We are looking for a crystal among 8 tellurium-doped crystals whose substitution energy is 0.687 eV, give or take 0.080 eV. Each candidate is calculated separately with PBE in CP2K. We start from the change in volume per atom of each candidate, which earlier calculations provide. The table shows the values.

| candidate | crystal structure | defect | change in volume (%) |
|---|---|---|---|
| NiAsSe | P2_13 | Te-doped, cell of 24 atoms | 1.79 |
| GaP | zinc blende | Te-doped, cell of 32 atoms | 3.23 |
| Al2SbAs | P-4m2 | Te-doped, cell of 32 atoms | 2.02 |
| La4BiSb3 | Pm-3m | Te-doped, cell of 32 atoms | −0.66 |
| PbS | rock salt | Te-doped, cell of 32 atoms | 1.96 |
| Y2PCl3 | P4/mmm | Te-doped, cell of 24 atoms | 3.15 |
| MgH2SeO5 | C2/c | Te-doped, cell of 36 atoms | 2.73 |
| Al4SbAs3 | Pmm2 | Te-doped, cell of 32 atoms | −0.14 |

Earlier results for tellurium-doped crystals show that those with a larger change in volume per atom mostly have a higher substitution energy. We use this to guide the choice.

Our first candidate, Te-doped NiAsSe, gives a substitution energy of 0.331 eV.

The value is below the target, so we go to a larger change in volume per atom. Te-doped PbS, with 1.96 %, gives 0.727 eV.

This is the one we were looking for, found after two runs.